Among 12 crystals that contain aluminium, we search for one whose elastic constant C44 is 86.68 GPa within 3.00 GPa. The candidates are calculated one by one with PET-OMAD-S, using UPET 0.3.1.

Earlier calculations provide the formation energy of every candidate, as summarized in the following table.

| candidate | structure | formation energy (eV/atom) |
|---|---|---|
| AlGa2AsP2 | I-4m2 | −0.4208 |
| TiAl2Ru3 | P-3m1 | −0.7217 |
| Ti3Ta2Al11 | P4mm | −0.3481 |
| Al6Sb2P3N | P3m1 | −0.2939 |
| Al2Cu4Pt | R3m | −0.0590 |
| La6MgAl | P4/mmm | −0.1908 |
| AlIn2SbP2 | I-4m2 | −0.2151 |
| SrMg2AlIn | I4mm | −0.2193 |
| AlCuS2 | I-42d | −0.8374 |
| Zn2AlAgSe4 | I-42m | −0.6153 |
| ZrHfAlN3 | I4mm | −1.5965 |
| TiAlN | I-4m2 | −0.9278 |

In crystals that contain aluminium, as earlier results show, the elastic constant C44 mostly decreases as the formation energy becomes higher. This served as our guide in the search. The first candidate is AlIn2SbP2, and its elastic constant C44 comes out as 23.11 GPa. The last result falls short, so we go to TiAlN, where the formation energy is lower (−0.9278 eV/atom). The calculation gives 84.52 GPa. Since this crystal meets the target, we stop here.